**Comparing crystals that contain cobalt against a target density**

The aim is to find, among 12 crystals that contain cobalt, a crystal with a density of 8.57 g/cm³ within 0.20 g/cm³. Candidates are calculated one after another with PBEsol in the unnamed plane-wave code. The table below lists the mean atomic mass of each candidate, which is already known.

```json
[
  {"candidate": "TiCo", "structure": "P4/nmm", "mean atomic mass (u)": 53.4},
  {"candidate": "Co2SeS", "structure": "P-6m2", "mean atomic mass (u)": 57.2},
  {"candidate": "Co3Pt2Si10", "structure": "R-3m", "mean atomic mass (u)": 56.5},
  {"candidate": "MnCoIrSi", "structure": "F-43m", "mean atomic mass (u)": 83.5},
  {"candidate": "FeCoRuSi", "structure": "F-43m", "mean atomic mass (u)": 61.0},
  {"candidate": "CoPt3Sn4", "structure": "R3m", "mean atomic mass (u)": 139.9},
  {"candidate": "FeCo2NiB2", "structure": "Cm", "mean atomic mass (u)": 42.3},
  {"candidate": "Ta5CoMo4", "structure": "P4/mmm", "mean atomic mass (u)": 134.7},
  {"candidate": "FeCo2Pb", "structure": "Heusler", "mean atomic mass (u)": 95.2},
  {"candidate": "TiCo6W", "structure": "P-6m2", "mean atomic mass (u)": 73.2},
  {"candidate": "KYCoO3", "structure": "Imm2", "mean atomic mass (u)": 39.2},
  {"candidate": "CoTe2", "structure": "Pnnm", "mean atomic mass (u)": 104.7}
]
```

Among crystals that contain cobalt, a higher mean atomic mass mostly goes with a higher density, according to earlier results. The search uses this to choose the next candidate.

For TiCo6W, the first candidate, the calculated density is 10.99 g/cm³. To bring the value down, the search moves to a lower mean atomic mass. With 42.3 u, FeCo2NiB2 is chosen, and it gives 8.28 g/cm³. The result lies below the target. The next candidate therefore has a higher mean atomic mass: TiCo, at 53.4 u, which gives 6.81 g/cm³. The result for TiCo moved away from the target, against the rule of thumb, so the mean atomic mass does not account for everything. The search goes on. Since the value is too low, we turn to FeCoRuSi, with a higher mean atomic mass of 61.0 u. The result is 8.70 g/cm³. That matches the target of 8.57 g/cm³, so this is the crystal that was sought.